Screening point defects in crystals that contain zirconium by substitution energy

Out of 11 point defects in crystals that contain zirconium, we look for one with a substitution energy of 1.463 eV, within 0.100 eV, and compute the substitution energy one candidate at a time with rVV10 in the unnamed code. Here is the change in volume per atom for each candidate, taken from earlier calculations.

| candidate | crystal structure | defect | change in volume (%) |
|---|---|---|---|
| ZrSnTe4 | P-3m1 | In-doped, cell of 24 atoms | -0.42 |
| Zr2TiWTe8 | P-1 | Ta-doped, cell of 36 atoms | -0.31 |
| ZrMo3Te8 | Pm | Bi-doped, cell of 24 atoms | 0.48 |
| Zr2HfTe2Se2S2 | C2 | Ta-doped, cell of 27 atoms | -1.74 |
| ZrI2Cl2 | P2/c | S-doped, cell of 30 atoms | -1.05 |
| Zr3PtTe4S4 | Pm | Br-doped, cell of 24 atoms | 1.62 |
| ZrHfTiS6 | P3m1 | P-doped, cell of 36 atoms | -0.82 |
| ZrSeS | Cm | Al-doped, cell of 36 atoms | -1.36 |
| Zr3Te2 | I4/mmm | Se-doped, cell of 25 atoms | -1.00 |
| Zr2TeSe2S | P3m1 | Ta-doped, cell of 24 atoms | -1.72 |
| Zr2Hf3SeS9 | Cm | P-doped, cell of 30 atoms | -0.79 |

We lean on a trend from earlier results. In point defects in crystals that contain zirconium, the ones with a larger change in volume per atom mostly show a lower substitution energy, and that tells us where to look.

1. We try S-doped ZrI2Cl2 first and find 1.990 eV.
2. Since we're above the target, we try P-doped Zr2Hf3SeS9, with its larger change in volume per atom of -0.79 %. It gives 2.552 eV.
3. For P-doped Zr2Hf3SeS9, the value drifts away from the target, which tells us change in volume per atom is not the only thing that counts. We carry on with the search. Since we're above the target, we try Bi-doped ZrMo3Te8, with its larger change in volume per atom of 0.48 %. It gives 0.551 eV.
4. A straight line through the last two results puts the target at a change in volume per atom of about -0.10 %. Of the crystals left, Ta-doped Zr2TiWTe8 comes nearest, at -0.31 %, and gives 1.524 eV.

Ta-doped Zr2TiWTe8 gives 1.524 eV, which meets the target of 1.463 eV after four runs.